The strain along [010] under uniaxial stress at which the transverse strain of SiO2 (C2) reaches -0.695 %, within 0.070 %, is sought. It is determined by calculations with BKS in LAMMPS 22 Jul 2025. Runs are limited to the following settings: -2, -1, +1 and +2 %.

Starting at +1 %, the calculation yields -0.335 %.

Because a crystal that is stretched in one direction usually shrinks across it, a value that is too high indicates on which side the search should continue. Accordingly, +2 % is tried next, and -0.684 % is obtained.

The target of -0.695 % is thus reached within the tolerance, and the search ends here.